Tuning the density of Sb2TeSe2 (R-3m) by varying the strain along [11-20] under uniaxial stress

The task is to find the strain along [11-20] under uniaxial stress that gives Sb2TeSe2 (R-3m) a density of 6.395 g/cm³ within 0.004 g/cm³. Each run is an LDA calculation in CP2K. Runs are restricted to the following settings: -2, -1, 0, +1 and +2 %.

Starting at 0 %, the result is 6.437 g/cm³.

So far the value is too high. The next setting follows from the fact that stretching a crystal usually lowers its density, which points to +2 %. Its result is 6.395 g/cm³.

With this result inside the tolerance, the search is complete after two runs.